# Finding the share of Ge replaced by Si that gives Mg2Ge (antifluorite) a chosen mean nearest-neighbour distance

Calculations with WC in SIESTA are used to find out at which share of Ge replaced by Si the mean nearest-neighbour distance of Mg2Ge (antifluorite) equals 2.7576 Å, within 0.0007 Å. Only the following settings are available for runs: 0, 25, 50, 75 and 100 %.

The first run, at 100 %, gives 2.7530 Å.

An initial calculation at the limit of the range gave a value below the target. Only settings in one direction are therefore left, and 50 % follows with 2.7577 Å.

Since this is within the tolerance, the search is finished after two runs.